Solution: choosing among crystals of space group P-3m1 by mean nearest-neighbour distance

Here the candidates are 9 crystals of space group P-3m1, and the target is a mean nearest-neighbour distance of 2.0659 Å within 0.0200 Å. We compute it with PBEsol in VASP for one crystal at a time. The table lists the mean atomic mass of the candidates, which is known in advance.

| candidate | mean atomic mass (u) |
|---|---|
| Nd2SeO2 | 79.89 |
| ZnSn2O3 | 58.47 |
| InAu3Bi4 | 192.71 |
| Sr2HfSnS6 | 66.48 |
| Cr2Mo2CN3 | 43.74 |
| SrCu2As2 | 72.91 |
| Sr2VSnS6 | 53.73 |
| MnCo2 | 57.60 |
| InAuPd2 | 131.16 |

In earlier work on crystals of space group P-3m1, crystals with a higher mean atomic mass mostly had a larger mean nearest-neighbour distance. We rely on this trend, within crystals of space group P-3m1, to pick the next candidate.

1. Starting with SrCu2As2, we find a mean nearest-neighbour distance of 2.5228 Å.
2. That is too high, so the next candidate has a lower mean atomic mass: Cr2Mo2CN3, with 43.74 u. It gives 2.0707 Å.

So this is the crystal we were looking for.